**Searching crystals that contain beryllium for a wanted minimum direct gap**

The task is to find, among 9 crystals that contain beryllium, a crystal whose minimum direct gap is 5.7 eV to within 0.2 eV. The minimum direct gap is computed with revTPSS in VASP, one crystal after another. From earlier calculations we have the following values of mean nearest-neighbour distance for the candidates.

```
candidate           mean nearest-neighbour distance (Å)
BeTe (zinc blende)                                2.445
BeSe (zinc blende)                                2.237
BeBi3PS4 (P-43m)                                  2.418
Be4Te3Se (P-43m)                                  2.344
BeSnAs2 (R3m)                                     2.391
Sc3BePS4 (P-43m)                                  2.295
BeSe (wurtzite)                                   2.235
BeS (zinc blende)                                 2.111
BeSe (P4_2/mnm)                                   2.218
```

For crystals that contain beryllium, earlier results suggest a simple rule: a larger mean nearest-neighbour distance usually means a smaller minimum direct gap. We let this rule steer the search.

1. Starting with BeSe (zinc blende), we find a minimum direct gap of 4.6 eV.
2. The result is below target, so BeSe (wurtzite), with a smaller mean nearest-neighbour distance of 2.235 Å, is next. It gives 4.2 eV.
3. The value for BeSe (wurtzite) departs from the target, contrary to the guide. The mean nearest-neighbour distance is evidently not the only thing that matters, so we keep searching. As the value falls short of the target, the next candidate is chosen with a smaller mean nearest-neighbour distance. This is BeS (2.111 Å), which yields 5.8 eV.

With 5.8 eV, BeS is close enough to 5.7 eV. The search took three runs.